We look among 9 crystals that contain cadmium for a formation energy of -1.05 eV/atom within 0.03 eV/atom, calculating one candidate after another with PBE+D3(BJ) in CP2K 2026.2. Already available for all candidates is the mean atomic mass:

```
candidate    structure  mean atomic mass (u)
ZnCdSn2O4       P4/nmm                 59.90
Zn3Cd2O5            Cm                 50.10
CdAu2GeO4        P-3m1                 80.37
MgZn2CdTe4          Cm                 97.23
CdI2               R3m                122.07
MgZn3Cd3Se7        R3m                 79.32
CdSn5O6             Pm                 66.83
In2CdSe4         I-42m                 93.99
CdAg2GeSe4        Aem2                 89.58
```

For crystals that contain cadmium, earlier results link a higher mean atomic mass mostly to a higher formation energy. The next candidate is picked accordingly. Start with Zn3Cd2O5: -1.22 eV/atom. The result is too low. ZnCdSn2O4, with the higher mean atomic mass of 59.90 u, follows and gives -1.06 eV/atom. This is the crystal sought. The search took two runs.